Finding the pressure that gives NaAlSi (P4/nmm) the basal-plane thermal expansion coefficient at 300 K we want

Here is how I looked for the pressure that brings the basal-plane thermal expansion coefficient at 300 K of NaAlSi (P4/nmm) to 12.39 ×10⁻⁶/K, within 0.30 ×10⁻⁶/K. All runs used PET-OMAD-S in UPET. Runs are possible at 0, 2, 4 and 6 GPa and at no setting in between.

The first run, at 0 GPa, gave 17.44 ×10⁻⁶/K. After the first result came back too high at an end of the range, the search could only go one way. 2 GPa was next in line and returned 15.26 ×10⁻⁶/K.

Drawing a straight line through the last two results puts the target near 4.6 GPa, so I went to the closest setting, 4 GPa, and got 14.49 ×10⁻⁶/K. Right direction, not far enough. Going on to 6 GPa gave 12.31 ×10⁻⁶/K. This lands close enough to the target of 12.39 ×10⁻⁶/K, and the search ended after four runs.